# Finding the strain along [0001] under uniaxial stress that gives NbMoN2 (P-6m2) a chosen transverse strain

At which strain along [0001] under uniaxial stress does the transverse strain of NbMoN2 (P-6m2) reach 0.376 %, within 0.040 %? Calculations with PBE in VASP answer this. Calculations are available only at the following settings: -1.6, -0.8, +0.8 and +1.6 %.

The search begins at −0.8 %, where the result is 0.189 %. The value so far is too low. Since a crystal that is stretched in one direction usually shrinks across it, the next setting should lie on the side this indicates, so we try −1.6 %. It gives 0.384 %. This lies close enough to the target, and we stop here. Interpolated between the runs, the value would equal 0.376 % at about −1.567 %.